Among 17 crystals of space group R3m, the target is a shear modulus of 62.7 GPa to within 2.0 GPa. Calculations use PBEsol in VASP and treat one candidate at a time. For each candidate, the volume per atom is known from earlier calculations:

| candidate | volume per atom (Å³) |
|---|---|
| GeS | 19.33 |
| Ga4In3Sb7 | 31.19 |
| Ga3AlAs4 | 22.75 |
| Al2In3As3P2 | 24.92 |
| Mg2Cd2HgTe5 | 33.97 |
| Si3Sn | 23.32 |
| MgGaInSe4 | 25.28 |
| In4AsP3 | 26.08 |
| Li3VTe3S | 30.52 |
| YInN2 | 16.68 |
| Cd4Te2SeS | 30.22 |
| Cd2TeSe | 31.16 |
| LuScO3 | 12.79 |
| In5As3P2 | 27.11 |
| InNO3 | 16.16 |
| Hg5TeSeS3 | 27.92 |
| ZnCd3TeS3 | 25.43 |

Within crystals of space group R3m, earlier results link a larger volume per atom to a lower shear modulus in most cases. Candidates are chosen with this in mind. We start with Al2In3As3P2: 33.1 GPa. The result falls short of the target. Moving to a smaller volume per atom, we take LuScO3 (12.79 Å³), which gives 63.7 GPa. This is the crystal the search was looking for.